### Finding the strain along [1-100] under uniaxial stress that gives GaP (wurtzite) the wanted minimum direct gap

We want the strain along [1-100] under uniaxial stress at which GaP (wurtzite) has a minimum direct gap of 1.211 eV, within 0.008 eV. The calculations for this are done with PW91 in FLEUR MaX-R8.1. A different method, PBEsol, was used earlier to relax the crystal structures. Only the settings 0, +0.5, +1 and +1.5 % can be used for the runs, so we have to pick from this list.

We start at 0 % and get 1.374 eV.

Here is what we know so far: the first run used the end of the range, and its value is too high. The remaining settings all lie on one side of it. Trying +1 % next, we get 1.268 eV.

A linear estimate based on the last two runs points to about +1.54 %. At +1.5 %, the nearest available setting, the result is 1.211 eV.

This falls within the tolerance, so the search is finished.